For WSi2 (I4/mmm), the biaxial strain in the (110) plane giving a mean nearest-neighbour distance of 2.5964 Å, within 0.0010 Å, is located through SevenNet-l3i5 calculations in SevenNet 0.13.0. The available settings are limited to -0.5, 0, +0.5 and +1 %. No other values can be run.

Starting at 0 % gives 2.6089 Å.

The value is too high. Since stretching a crystal usually moves its atoms apart, the next run uses −0.5 %, which gives 2.5966 Å. That meets the target within the tolerance. The search stops here after two runs.